**Screening crystals of three elements for a wanted value of the minimum direct gap**

The task is to find, among 13 crystals of three elements, one with a minimum direct gap of 2.20 eV ± 0.20 eV. Candidates are calculated one after another with rSCAN in VASP 6.6.1. The geometries come from a prior relaxation with PBE, a method other than the one used for the properties. The following table lists the candidates with their mean atomic mass, which is known beforehand.

| candidate | structure | mean atomic mass (u) |
|---|---|---|
| Si3Ge3N8 | R-3m | 29.59 |
| Al3InO6 | Pm | 29.18 |
| Sr2BrN | R-3m | 67.29 |
| LiCuCl2 | P4/mmm | 35.35 |
| SnSiO4 | P2_1 | 35.13 |
| ZrSiO4 | F-43m | 30.55 |
| Pb5Te4Se | C2/m | 162.54 |
| ZrSiC2 | P3m1 | 35.83 |
| AlIn4N5 | R-3m | 55.63 |
| LaYO3 | P3m1 | 55.16 |
| AlGaO3 | R3c | 28.94 |
| ScAlSb2 | R3m | 78.86 |
| Al2SbAs | R3m | 62.66 |

A guide for the search comes from earlier results for crystals of three elements. Within this group, a higher mean atomic mass mostly goes with a smaller minimum direct gap. The first run is for Al2SbAs and gives 0.78 eV. The value is too low, so the search turns to a lower mean atomic mass: Al3InO6, at 29.18 u, gives 2.42 eV. Joining the last two results by a straight line gives a mean atomic mass of roughly 33.67 u for the target. The nearest candidate left is SnSiO4 (35.13 u), and it gives 3.56 eV. With SnSiO4 the value moved away from the target, contrary to the rule of thumb. The mean atomic mass evidently does not decide everything, and the search goes on. Because the last result exceeds the target, AlIn4N5 is taken next for its higher mean atomic mass of 55.63 u. Its result is 0.83 eV. The straight line through the two latest results reaches the target at a mean atomic mass near 45.34 u, so ZrSiC2, at 35.83 u the nearest remaining choice, is calculated next. It gives 1.45 eV. Because the last result falls short of the target, LiCuCl2 is taken next for its lower mean atomic mass of 35.35 u. Its result is 2.24 eV. That is within the tolerance, so this is the crystal the search was meant to find.